The question was at which pressure the mean nearest-neighbour distance of Si7Ge (Cmm2) comes to 2.334 Å, within 0.003 Å. I answered it by calculations with PBE in CP2K 2026.2. As it stands, we can compute results at 0, 1.5, 3 and 4.5 GPa and at no other settings.

The calculation at 0 GPa, the first of the series, gave 2.369 Å. It is known that pressure usually brings the atoms closer together. As the value was too high, the next run used 3 GPa, and the result was 2.340 Å.

That moved in the right direction but fell short, so the next run was further on, at 4.5 GPa, giving 2.327 Å. I was not able to find a setting that reaches the target. The results for 3 GPa and 4.5 GPa, which are adjacent among the available settings, bracket 2.334 Å without either being within the tolerance. The closest result is that of 3 GPa, 2.340 Å. On a straight line between the two, the target would be reached at about 3.7 GPa.